The aim is to identify which of 9 crystals that contain aluminium has an elastic constant C44 of 110.8 GPa, within 4.0 GPa. The elastic constant C44 is calculated for one candidate at a time, using SevenNet-l3i5 in SevenNet.

The table below lists the previously calculated formation energy for each of the candidates.

```
candidate    structure  formation energy (eV/atom)
AlGaCoPd          P4mm                     −0.6004
Al3Ga2Sb2P3        R3m                     −0.3308
LaYAl2O6         Fm-3m                     −3.2437
LaYAl2O6         P-3m1                     −3.1472
AlCuPt2          I-4m2                     −0.5985
TiAlBi2O6       P4/mmm                     −1.9809
TaAlN2           P-3m1                     −1.0085
Al2CoAg         P4/mmm                     −0.4220
LuAl2GaO6           R3                     −2.8340
```

For crystals that contain aluminium, previous results indicate that the elastic constant C44 is mostly lower where the formation energy is higher. The next candidate is chosen on this basis.

The first calculation is carried out for AlCuPt2 and yields an elastic constant C44 of 15.7 GPa.

As the result is too low, a candidate with a lower formation energy is taken next. For LaYAl2O6 (P-3m1) (−3.1472 eV/atom), the calculation gives 111.1 GPa.

This crystal meets the criterion, and no further candidates need to be examined.